It is asked at which share of Cu replaced by Pd the mean nearest-neighbour distance of Cu3AsP (Pmm2) reaches 2.358 Å, within 0.003 Å. The question is answered by calculations with PET-OMAD-S in UPET. The settings open to calculation are restricted to 0, 16.7, 66.7, 83.3 and 100 %.

A first calculation is made at 100 %, giving 2.385 Å. The first run was made at the outermost setting available, and the value it gave lies above the target. Only settings on one side therefore remain, and the next run is made at 66.7 %, which gives 2.360 Å. Since this falls within the tolerance, the search is complete, two runs having been made.